## Screening crystals that contain zinc for a given band gap

Search over 14 crystals that contain zinc for a band gap of 3.57 eV, to within 0.10 eV. Calculations: HSE06@PBE in GPAW 26.7.0, one crystal at a time. Geometries: taken from a prior relaxation with LDA.

Each candidate's mean atomic mass, known beforehand, is listed below.

| candidate | mean atomic mass (u) |
|---|---|
| MgZn2S3 (P3m1) | 41.9 |
| Li3Zn2SbO6 (C2/m) | 30.8 |
| Ba2ZnMoO6 (Fm-3m) | 53.2 |
| Zn5CdHg2S8 (Pm) | 68.6 |
| ZnIn2Te4 (I-4) | 115.1 |
| Zn4Si3GeAs8 (P-4) | 63.6 |
| Zn4TeSe3 (Cm) | 78.3 |
| ZnSnP2 (Pmn2_1) | 61.5 |
| Zn6SeS5 (P3m1) | 52.6 |
| Mg3ZnO4 (P4/mmm) | 25.3 |
| ZnHgF4 (Cmmm) | 57.0 |
| CaZnO2 (P-4m2) | 34.4 |
| MgZn3O4 (P3m1) | 35.6 |
| Zn3BeCd4S8 (Pm) | 57.0 |

Within crystals that contain zinc, earlier results suggest that a higher mean atomic mass mostly means a smaller band gap. Candidates picked with that in mind. First candidate: Zn4TeSe3, band gap 1.94 eV. That is below the target. Moved to a lower mean atomic mass with MgZn2S3, at 41.9 u. Result: 3.67 eV. Match found: this is the crystal that was looked for. Search closed.